# Finding the pressure that gives N2O (Pnma) a chosen volume per atom

Here the pressure serves as the setting to be tuned. The goal is a volume per atom of 15.93 Å³ for N2O (Pnma), within 0.20 Å³, as calculated with HSE06+D3 in VASP 6.6.1. The search is restricted to 0, 1, 2 and 4 GPa, since runs are possible at these settings alone.

Starting at 1 GPa, the calculation returns 14.40 Å³.

It is known that pressure lowers the volume per atom. With the current value too low, this fixes the side on which the next setting lies. The run at 0 GPa gave 16.06 Å³.

This value is within the tolerance. The search ends after two runs.